Matching a target minimum direct gap among crystals of space group I4/mmm

The question was which of 11 crystals of space group I4/mmm had a minimum direct gap of 3.8 eV, within 0.1 eV. The minimum direct gap was calculated for one candidate at a time with LAK in VASP. The geometries used here came from an earlier relaxation with r2SCAN. Below, the already known mean atomic mass is listed for every candidate.

| candidate | mean atomic mass (u) |
|---|---|
| SnPb4Se2S3 | 120.16 |
| Sc3InN4 | 38.21 |
| Li2CN2 | 10.78 |
| Nb2O5 | 37.97 |
| CaC2 | 21.37 |
| NaAgO | 48.95 |
| Cd4CCl4 | 67.05 |
| BaC2 | 53.78 |
| Ti3Bi4O12 | 61.66 |
| Zr2Pb3O7 | 76.34 |
| SnPb2S3 | 104.88 |

The search was guided by a trend seen earlier for crystals of space group I4/mmm: where the mean atomic mass was higher, the minimum direct gap was mostly smaller.

For the first candidate, NaAgO, the result was 1.8 eV. To raise the value, Li2CN2 was calculated next, its mean atomic mass being 10.78 u and thus lower. The result was 3.8 eV. The search ended here, since this was the crystal that had been sought.